# Crystals of space group P4/mmm screened for a prescribed shear modulus

A shear modulus of 68 GPa, within 4 GPa, is the target of this search among 14 crystals of space group P4/mmm. For each candidate, the shear modulus is obtained from a separate PBE calculation in CP2K.

Earlier calculations provide the mean nearest-neighbour distance for each candidate. These values are collected below.

```
candidate  mean nearest-neighbour distance (Å)
ScInN2                                   2.306
HfRu2Ge                                  2.707
Hf2CN                                    2.290
Nb3W                                     2.830
TaAl6W                                   2.768
NiW                                      2.661
ZrSiCN                                   2.174
SnPb3S4                                  2.981
ZrTiPb2O6                                2.164
NaLaTi2O6                                2.098
Al2NiRu                                  2.563
CoRuSi2                                  2.458
Ta2SiC                                   2.408
Re3W                                     2.701
```

The choice of candidates is guided by earlier results for crystals of space group P4/mmm, in which a larger mean nearest-neighbour distance mostly goes with a lower shear modulus.

1. The search starts with NiW, which gives 104 GPa.
2. This result is above the target, so a crystal with a larger mean nearest-neighbour distance is taken next: SnPb3S4, whose mean nearest-neighbour distance is 2.981 Å. It gives 30 GPa.
3. Drawing a straight line through the last two points, the target should sit near a mean nearest-neighbour distance of 2.817 Å. Nb3W is nearest among those left, with 2.830 Å, and comes out at 38 GPa.
4. A smaller mean nearest-neighbour distance is sought in the next candidate because the last result lies below the target. This leads to HfRu2Ge, with 2.707 Å, which gives 69 GPa.

The target is thereby met within the tolerance, and this crystal is taken as the one looked for.